### Crystals of space group R3 selected by band gap

Which of 9 crystals of space group R3 has a band gap of 4.71 eV, to within 0.20 eV? The band gap is obtained candidate by candidate from PBE calculations in CP2K. The crystal structures were relaxed beforehand with PBEsol. The candidates and their previously known mean atomic mass are as follows.

| candidate | mean atomic mass (u) |
|---|---|
| Y3AlO6 | 38.97 |
| Li2Nb2Te3O3 | 63.05 |
| LuAlIn2O6 | 52.76 |
| Ni3SeS | 57.42 |
| GaAuSn2O6 | 60.01 |
| Al4Ni3Pt | 59.89 |
| Y3ScO6 | 40.77 |
| Li2NbSbO6 | 32.45 |
| Li2WSnSe6 | 79.03 |

Among crystals of space group R3, a higher mean atomic mass has in earlier results mostly gone together with a smaller band gap, and the selection follows this relation.

Li2WSnSe6 is taken first and gives 0.16 eV. This is too low, so a crystal with a lower mean atomic mass is taken next: Y3ScO6, whose mean atomic mass is 40.77 u. It gives 4.53 eV. This crystal is therefore the one sought, and the search ends.